# Setting the pressure for a target mean nearest-neighbour distance in MgGe2PbN4 (Cm)

For MgGe2PbN4 (Cm), the goal is a mean nearest-neighbour distance of 1.944 Å, with a tolerance of 0.002 Å. The setting to vary is the pressure, and each run is a PBE calculation in VASP 6.6.1. The available runs cover 0, 2.5, 5, 7.5 and 10 GPa and nothing in between.

Starting from 2.5 GPa, the calculation gives 1.934 Å.

So far the result is too low, and pressure usually brings the atoms closer together. That points the search toward 0 GPa, where the value becomes 1.944 Å. This result falls inside the tolerance, and the search stops here.